## Identifying a crystal with a required minimum direct gap among crystals of space group I4/mmm that contain chlorine

This section describes a search among 12 crystals of space group I4/mmm that contain chlorine for a minimum direct gap of 5.501 eV (tolerance 0.200 eV). Candidates were calculated sequentially with r2SCAN in the unnamed plane-wave code. The following table gives the known mean atomic mass for every candidate.

```
candidate	mean atomic mass (u)
Li5BrCl4	25.64
Ag5BrCl4	76.11
CaPb2Cl6	74.13
Na5BrCl4	33.67
HgPb2Cl6	91.97
Na4MgTe2Cl2	49.15
ZnPb2Cl6	76.94
Ba3In2Cl2O5	66.04
CdPb2Cl6	82.17
K2Na3Cl5	32.44
CsAuCl3	87.25
Cu5BrCl4	53.94
```

Previous results for crystals of space group I4/mmm that contain chlorine show a general tendency for the minimum direct gap to be smaller when the mean atomic mass is higher, and candidates were chosen with this in mind. The first candidate is HgPb2Cl6, for which the minimum direct gap comes out at 2.240 eV. This is too low, so a crystal with a lower mean atomic mass was chosen next: Na4MgTe2Cl2, with a mean atomic mass of 49.15 u. It gives 2.017 eV. That Na4MgTe2Cl2 lies further from the target than expected shows that the mean atomic mass is not all that matters. Being below the target, this result points to a lower mean atomic mass. Li5BrCl4, with 25.64 u, was therefore calculated next and gives 6.795 eV. A straight line through the last two results puts the target at a mean atomic mass of about 32.01 u. Of the remaining candidates, K2Na3Cl5 comes closest (32.44 u), and it gives 5.639 eV. This crystal meets the requirement, and no further candidates were examined.